Among 11 crystals of space group Immm, one with a maximum zone-centre phonon frequency without LO shift of 180.0 cm⁻¹ within 20.0 cm⁻¹ is the goal. We compute the maximum zone-centre phonon frequency without LO shift candidate by candidate with PET-MAD-S 1.6 in UPET 0.3.1. Previous calculations fix the mean nearest-neighbour distance of every candidate. The table below gathers these results.

| candidate | mean nearest-neighbour distance (Å) |
|---|---|
| Hg5SeS4 | 2.7518 |
| AuPd2 | 2.7955 |
| ZrNb4N5 | 2.2035 |
| Ti4VN5 | 2.0958 |
| WMo3 | 2.7385 |
| Al2BN3 | 1.8508 |
| TiNb4N5 | 2.1570 |
| HfNb4N5 | 2.1976 |
| SnPb2S3 | 2.9462 |
| CuAgAu2Sn2 | 2.7460 |
| Ge3Se2S | 2.7593 |

The choice follows a trend from earlier results for crystals of space group Immm: those with a larger mean nearest-neighbour distance mostly have a lower maximum zone-centre phonon frequency without LO shift. For the first candidate, Hg5SeS4, the calculation gives 230.4 cm⁻¹. That is too high, so the next candidate has a larger mean nearest-neighbour distance: AuPd2, at 2.7955 Å. It gives 170.4 cm⁻¹. The result for AuPd2, 170.4 cm⁻¹, meets the target, so the search stops after two runs.